Adjusting the biaxial strain in the (001) plane to obtain a chosen density for ReMo3Te4S4 (Pm)

Using Quantum ESPRESSO with rev-vdW-DF2, runs at several settings were made to find the biaxial strain in the (001) plane at which the density of ReMo3Te4S4 (Pm) is 7.168 g/cm³, within 0.009 g/cm³. Only the settings 0, +0.8, +1.6 and +2.4 % were available for the runs.

A first run was made at 0 % and gave 7.231 g/cm³. Physics gives a clear hint here: stretching a crystal usually lowers its density. With the value too high, the next setting to try was +0.8 %, and it produced 7.166 g/cm³. That is within the tolerance, so this run concluded the search.